Searching sheets that contain platinum for a target band gap

The task is to find, among 15 sheets that contain platinum, a crystal whose band gap is 0.82 eV within 0.07 eV. Each candidate is calculated in turn with rev-vdW-DF2, using VASP 6.6.1. The mean nearest-neighbour distance of every candidate is already known from earlier calculations. The table lists these values.

| candidate | form | mean nearest-neighbour distance (Å) |
|---|---|---|
| TaPtTe5 | single layer | 2.740 |
| PtO2 | 3 layers | 2.046 |
| TaPtTe2Se2 | single layer | 2.604 |
| HfPt3Te4Se4 | 2 layers | 2.616 |
| PtMoSnSe6 | single layer | 2.525 |
| TiPtTe2Se2 | 3 layers | 2.557 |
| PtSe2 | 3 layers | 2.531 |
| HfPtTeSe3 | 2 layers | 2.585 |
| ZrPtSe2S2 | 2 layers | 2.479 |
| PtAsF | single layer | 2.354 |
| PtSnS4 | 3 layers | 2.436 |
| PtSnSe4 | 3 layers | 2.571 |
| PtTe | turned 180°, Te over Pt | 2.620 |
| MnPtS4 | single layer | 2.351 |
| PtS2 | single layer | 2.397 |

Guide for the search: in earlier results for sheets that contain platinum, a larger mean nearest-neighbour distance mostly came with a smaller band gap. We start with PtS2 and obtain 1.78 eV. The value exceeds the target. A crystal with a larger mean nearest-neighbour distance is next, PtTe with 2.620 Å, and it gives 0.00 eV. A straight line through the last two points reaches the target at a mean nearest-neighbour distance near 2.517 Å. Closest among the rest is PtMoSnSe6, with 2.525 Å, giving 0.41 eV. Joining the last two results by a straight line gives a mean nearest-neighbour distance of about 2.430 Å. Among those left, PtSnS4, at 2.436 Å, is nearest. Its result is 0.86 eV. PtSnS4 meets the target with 0.86 eV.